# Picking a crystal by its mean nearest-neighbour distance from crystals of space group C2/m that contain arsenic

Which of 13 crystals of space group C2/m that contain arsenic has a mean nearest-neighbour distance of 2.571 Å, within 0.040 Å? I calculate the mean nearest-neighbour distance with PBEsol in the unnamed plane-wave code, one candidate at a time. Below is the mean atomic mass of all candidates, known before the search.

```
candidate   mean atomic mass (u)
Ta2Nb3As5                  101.5
Bi4AsIO4                   110.2
SrCaCd4As4                  87.7
Ta5Sb2As2                  144.2
Mg2As2O7                    28.2
VCr2As2I2                   79.8
Cd2As2O7                    44.2
Hf3As2                     137.1
LiAsSe2                     60.0
CrAsP                       52.6
Hf5MnAs4                   124.7
TaAsP                       95.6
Zn2As2O7                    35.7
```

In earlier results for crystals of space group C2/m that contain arsenic, the mean atomic mass and the mean nearest-neighbour distance mostly rise together: a higher mean atomic mass usually means a larger mean nearest-neighbour distance. I let this guide the search.

For TaAsP, the first candidate, I get a mean nearest-neighbour distance of 2.485 Å. This is too low, so I take a crystal with a higher mean atomic mass next: Ta2Nb3As5, whose mean atomic mass is 101.5 u. It gives 2.579 Å. This is the crystal I was looking for, so the search ends after two runs.